### Log: density of K2PdCl4 (P4/mmm) as a function of biaxial strain in the (100) plane

I am searching for the biaxial strain in the (100) plane that brings the density of K2PdCl4 (P4/mmm) to 2.57 g/cm³, within 0.01 g/cm³. Each run is an r2SCAN calculation in VASP 6.6.1. For this, I am restricted to runs at 0, +1.2, +2.4 and +3.6 %.

The first run, at 0 %, gives 2.66 g/cm³. So far the result is too high. I know that stretching a crystal usually lowers its density, so the next setting to try was +2.4 %. It gave 2.57 g/cm³. This is within tolerance, so the search ends after two runs.